Si6SnC (P-42m): biaxial strain in the (001) plane required for a given volume per atom

Calculations with SevenNet-l3i5 in SevenNet are used to find the biaxial strain in the (001) plane at which the volume per atom of Si6SnC (P-42m) equals 18.89 Å³ to within 0.01 Å³. Runs can only be made at the following settings: -1.5, -1, -0.5 and 0 %.

A first run at 0 % gives a value of 19.04 Å³. The result so far is too high, and stretching a crystal usually gives it more volume. On that basis the search continues with −0.5 %, which returns 18.97 Å³. A straight line through the two latest points meets the target near −1.07 %, so −1 % is chosen. Result: 18.89 Å³. This agrees with the target within tolerance, which ends the search.

Below is the complete list of runs, in the order in which they were performed.

| strain (%) | volume per atom (Å³) |
|---|---|
| 0 | 19.04 |
| −0.5 | 18.97 |
| −1 | 18.89 |